**The effective electron mass of crystals that contain sodium and a search for a target value**

Which of 8 crystals that contain sodium has an effective electron mass of 0.539 mₑ, within 0.020 mₑ? I calculate the effective electron mass with MS2 in VASP 6.6.1, one candidate at a time. Before these calculations, I relaxed the crystal structures with PBEsol.

From earlier calculations I already know the band gap of each candidate:

```json
[
  {"candidate": "Na6Te2ClO8F", "structure": "Fm-3m", "band gap (eV)": 3.41},
  {"candidate": "NaAgTe", "structure": "P4/nmm", "band gap (eV)": 0.73},
  {"candidate": "Na6Se2ClO8F", "structure": "Fm-3m", "band gap (eV)": 4.39},
  {"candidate": "Na2Ag2TeSe", "structure": "P4/nmm", "band gap (eV)": 0.41},
  {"candidate": "NaTlO2", "structure": "R-3m", "band gap (eV)": 0.77},
  {"candidate": "NaIn2AgS4", "structure": "C2/m", "band gap (eV)": 1.34},
  {"candidate": "Na2Ag2TeSe", "structure": "P4mm", "band gap (eV)": 0.43},
  {"candidate": "Na6S2ClO8F", "structure": "Fm-3m", "band gap (eV)": 5.35}
]
```

For crystals that contain sodium, earlier results suggest that the effective electron mass is mostly larger where the band gap is larger. I let this guide the search. First I calculate Na2Ag2TeSe (P4/nmm), which gives 0.090 mₑ. That is too low, so I turn to a crystal with a larger band gap: Na6Se2ClO8F, whose band gap is 4.39 eV. It gives 0.544 mₑ. This candidate is the one I wanted, found after two runs.